# Screening crystals of space group C2/m for a chosen band gap

One at a time, 12 crystals of space group C2/m are calculated with HSE03 in the unnamed code until one has a band gap of 1.145 eV, within 0.200 eV. Relaxation of the structures was done separately, with PBE. Each candidate comes with a known mean atomic mass, listed below.

```
candidate,mean atomic mass (u)
Li7InO4,18.9
GeSn3O8,46.4
InCu7O4,52.0
Nb2O5,38.0
ZnSiO3,28.3
Nb2Se5,83.0
HfW3O8,71.5
TiNbMo2O8,38.4
Ti3GeO8,28.7
HfTi3O8,37.5
Nb2S5,49.4
NaMnO2,27.5
```

In earlier results for crystals of space group C2/m, mean atomic mass and band gap mostly move in opposite directions, a higher mean atomic mass coming with lower values of band gap. The next candidate is chosen accordingly.

The first candidate is HfTi3O8, with a band gap of 3.182 eV.

This is above the target. A candidate with a higher mean atomic mass should help, and InCu7O4 has one, at 52.0 u. Its result is 1.178 eV.

This is the crystal that was looked for, and the search ends.